## Share of In replaced by Ga as a handle on the lattice parameter a of InAs (zinc blende)

The goal is a lattice parameter a of 5.7787 Å, within 0.0200 Å, for InAs (zinc blende). The setting to adjust is the share of In replaced by Ga, and each run uses PBEsol in GPAW 26.7.0. Keep in mind that calculations are possible at 0, 25, 50, 75 and 100 % only.

At 0 %, the first run gives 6.0793 Å. Since the starting setting was an extreme one and its result came out too high, the search can only move in one direction. Trying 50 % gives 5.8864 Å. Drawing a straight line through the last two results gives an estimate of about 78 %. We run at 75 %, the nearest available setting, and get 5.7862 Å. That is close enough to 5.7787 Å to lie within the tolerance, so the search stops after three runs.